This workflow looks for the biaxial strain in the (0001) plane that brings the in-plane stress of Ag (hcp) to -2.7 GPa, with a tolerance of 0.2 GPa. The calculations use PBE in the unnamed plane-wave code. No run can be made at settings other than -1.5, -0.75, +0.75 and +1.5 %.

The search starts at -0.75 %, where the result is -1.2 GPa. The next setting follows from the fact that more stretching needs more tensile stress. Since the value so far is too high, the run is made at -1.5 %, and the result is -2.7 GPa. The search is complete after two runs, because this value is within the tolerance.